## Tuning the biaxial strain in the (100) plane to reach a chosen density for MnRuP2 (P2_1/m)

We wanted to find the biaxial strain in the (100) plane at which the density of MnRuP2 (P2_1/m) came to 7.9 g/cm³, within 0.1 g/cm³, and answered this with PET-MAD-S 1.6 calculations in UPET. Calculations were limited to the settings -4.5, -3, -1.5 and 0 %.

A first run was made at 0 %. It gave 7.4 g/cm³. Given a value that was too low, and given that stretching a crystal usually lowers its density, the search moved to -1.5 %. The calculation returned 7.6 g/cm³. The direction was right, though the step was too small. A run at -3 %, further along, gave 7.7 g/cm³. The result had moved towards the target without reaching it, so -4.5 % was tried next, with 7.9 g/cm³ as the result. With the result inside the tolerance around the target of 7.9 g/cm³, the search finished after four runs.

Each of the runs above appears in the table below, listed in the order of calculation.

```
strain (%)  density (g/cm³)
0                       7.4
-1.5                    7.6
-3                      7.7
-4.5                    7.9
```